Search over shear strain between [110] and [001] for a target minimum direct gap in MgO (rock salt)

Goal: a minimum direct gap of 5.659 eV (within 0.010 eV) for MgO (rock salt), reached by changing the shear strain between [110] and [001]. Calculations were done with r2SCAN+D4 in VASP. Calculations could be set up at 0, +1.8, +3.6 and +5.4 % and at no other settings.

The first run, at 0 %, gave 5.806 eV. After the first run at the end of the range gave too high a value, the only settings left were on one side of it. We ran +3.6 % next. The result was 5.652 eV. The value was within the tolerance, so we stopped after two runs.